At what pressure does the density of Ir (fcc) reach 22.89 g/cm³, within 0.05 g/cm³? We answer this with calculations using PBE in SIESTA 5.4.2. Only the following settings are available for runs: 0, 5, 10 and 15 GPa.

Starting at 0 GPa, we find 21.94 g/cm³.
Here pressure raises the density. With the value so far too low, that places the next run at 5 GPa, and the result there is 22.27 g/cm³.
From a straight line through the last two points we estimate 14.4 GPa. The closest setting available is 15 GPa, giving 22.86 g/cm³.
We have reached the target of 22.89 g/cm³ within the tolerance, which ends the search.